Below, the strain along [111] under uniaxial stress is varied for ZnSe (zinc blende) until its volume per atom lies within 0.03 Å³ of 22.88 Å³. The calculations were done in VASP with r2SCAN. Calculations are available only at the following settings: -2, -1, 0, +1 and +2 %.

The first run, at 0 %, gives 22.71 Å³.

The value so far is too low. Since stretching a crystal usually gives it more volume, the next run moves to +1 %, which gives 22.82 Å³.

From a linear estimate based on the last two runs, the target should lie at about +1.5 %. Running at +2 %, the closest available setting, gives 22.95 Å³.

The closest result is 22.82 Å³, obtained with +1 %. That setting and its neighbour form the pair +1 % and +2 %, whose results bracket 22.88 Å³ without either falling within the tolerance. A straight line between them meets the target at approximately +1.5 %.

The following table gathers the runs discussed above and keeps the order in which they were made.

```
strain (%)  volume per atom (Å³)
0                          22.71
1                          22.82
2                          22.95
```